Here is how I searched 12 crystals that contain antimony for a band gap of 1.20 eV, to within 0.03 eV. Each candidate was calculated separately with LDA in GPAW 26.7.0. The crystal structures I started from were relaxed with r2SCAN.

I already had the mean atomic mass for all of them:

<table>
<tr><th>candidate</th><th>mean atomic mass (u)</th></tr>
<tr><td>AlHgSbS (R3m)</td><td>95</td></tr>
<tr><td>AlGa5SbAs5 (P2)</td><td>73</td></tr>
<tr><td>B2SbAs (Cm)</td><td>55</td></tr>
<tr><td>Ga3SbAs2 (P2/m)</td><td>80</td></tr>
<tr><td>Ge2BiSb3Te8 (Pm)</td><td>124</td></tr>
<tr><td>BSb (wurtzite)</td><td>66</td></tr>
<tr><td>Al3GaIn2Sb6 (Cm)</td><td>93</td></tr>
<tr><td>SbNO (Cc)</td><td>51</td></tr>
<tr><td>FeSbO2F2 (C2/c)</td><td>41</td></tr>
<tr><td>Al2GaSb3 (P3m1)</td><td>81</td></tr>
<tr><td>Ga3SbAs2 (I-4m2)</td><td>80</td></tr>
<tr><td>Ge3Sb2Te3Se3 (Cm)</td><td>98</td></tr>
</table>

I chose with one rule in mind: for crystals that contain antimony, earlier results show the mean atomic mass and the band gap mostly move in opposite directions, so a higher mean atomic mass points to a smaller band gap. First up was Ge3Sb2Te3Se3, at 0.40 eV. As the last result was too low, the search moved to a lower mean atomic mass and took SbNO (51 u), giving 1.19 eV. SbNO meets the target with 1.19 eV. It took two runs.